Among 14 crystals that contain bismuth, a crystal with a band gap of 0.56 eV, within 0.07 eV, is sought. Calculations with PBE in FLEUR MaX-R8.1 are carried out for one candidate after another. The geometries were taken from an earlier relaxation with PBEsol. The following table gives the known mean atomic mass of each candidate.

```
candidate           mean atomic mass (u)
BaLiBi (P-6m2)                       118
Mg2TaBiN4 (I-4m2)                     62
LiBiCl6 (R-3)                         54
HgSiBi2 (P3m1)                       162
LiBiS2 (R-3m)                         70
CaMg2Bi2 (P-3m1)                     101
InBi (CsCl type)                     162
Ge2Bi2Te5 (Cm)                       133
YBi2ClO4 (P4/mmm)                     76
Sc3BiO6 (R3)                          44
Cs2AgBiCl6 (Fm-3m)                    80
Ag3Bi (Cu3Au type)                   133
Na2ScBiSb (P4/nmm)                    84
LiNiRhBi (F-43m)                      94
```

For crystals that contain bismuth, earlier results indicate that the band gap mostly falls as the mean atomic mass rises. Candidates were therefore chosen on this basis.

For the first candidate, LiBiS2, a value of 1.39 eV is found.

Since the value is too high, a candidate with a higher mean atomic mass is chosen. CaMg2Bi2 (101 u) gives 0.57 eV.

The target 0.56 eV is thereby met, so this crystal was taken as the one looked for.